We looked for the pressure at which the lattice parameter c of ScTaO4 (Cmc2_1) comes to 5.15 Å, give or take 0.01 Å. All runs were done with r2SCAN in VASP. We only have calculations at 0, 5, 10 and 15 GPa, so those are the settings to choose from.

Starting at 15 GPa, we get 5.04 Å. So far the result is too low. We know that pressure usually shortens the lattice parameters, so the search moves to 10 GPa. That run gives 5.09 Å. The last two points, joined by a straight line, hit the target at about 4.0 GPa. At 5 GPa, the nearest setting on offer, the result is 5.15 Å. This is close enough to the target of 5.15 Å, and the search ends after three runs.

All runs mentioned so far are collected below, in the order they were carried out.

| pressure (GPa) | c (Å) |
|---|---|
| 15 | 5.04 |
| 10 | 5.09 |
| 5 | 5.15 |